Among 11 films with (11-20) faces, the aim is to find one with an electron affinity of 3.892 eV, within 0.060 eV. The electron affinity is calculated with WC in PySCF 2.15.1, one candidate at a time. Before these calculations, all structures had been relaxed with PBE.

The table below lists the band gap for each candidate. These values come from earlier calculations.

```
candidate           crystal structure                    film  band gap (eV)
InBP2(11-20)                     P3m1                   7.3 Å          0.573
Al5B5As8P2(11-20)                   –   9 Å, P at the surface          0.340
CsKBr2(11-20)                    R-3m                   5.0 Å          4.180
Cd2TeSe(11-20)                   P3m1                   4.5 Å          2.292
InP(11-20)                   wurtzite                   8.4 Å          1.416
Al2In2SbP3(11-20)                   –  8 Å, Sb at the surface          1.294
Hg2TeSe(11-20)                   P3m1                   9.1 Å          0.842
AlInP2(11-20)                     R3m                   6.1 Å          0.585
AlInSbP(11-20)                   P3m1                   4.3 Å          1.513
Al5B5Sb2As8(11-20)                  –  9 Å, Sb at the surface          0.380
AlBAs2(11-20)                       –  9 Å, As at the surface          0.382
```

In films with (11-20) faces, the electron affinity and the band gap have mostly varied in opposite directions in earlier results. The search relies on this tendency when choosing candidates.

AlInP2(11-20) is calculated first. The result is 5.011 eV. Too high a value calls for a larger band gap. The candidate Cd2TeSe(11-20), with 2.292 eV, is calculated next and gives 3.269 eV. The last two results define a straight line that meets the target at a band gap near 1.682 eV. The candidate AlInSbP(11-20), with 1.513 eV, comes closest. The calculation gives 3.874 eV. At 3.874 eV, the value for AlInSbP(11-20) is close enough to 3.892 eV. The search is complete after three runs.